We run VASP with PBEsol on AlAs (NiAs type) and change the share of As replaced by Sb until the Young's modulus lands on 60.80 GPa, within 1.00 GPa. The runs are limited to 0, 33.3, 66.7 and 100 %, and nothing in between.

At 100 %, our first calculation gives 57.56 GPa. Starting at an end of the range, we get a value that is too low. That leaves one direction to search in. 66.7 % comes next and gives 60.62 GPa. This one lands close enough to 60.80 GPa, inside the tolerance, and the search ends.